Here's the question: at which pressure does the change in volume per atom of Mo (bcc) reach -1.768 %, to within 0.100 %? We answer it with vdW-DF-C09 calculations in SIESTA. Before guessing, remember that the setting can only be 2.5, 5, 7.5 and 10 GPa, because those are the runs we are able to do.

First we try 10 GPa, which gives -3.208 %. Because the first run used an extreme setting and undershot, every remaining candidate lies on the same side. Next up is 7.5 GPa, and it comes out at -2.471 %. From a linear estimate based on the last two runs, the target should be near 5.1 GPa, so the next run is at 5 GPa, the nearest available, giving -1.730 %. Here the result is inside the tolerance, and the search is done after three runs.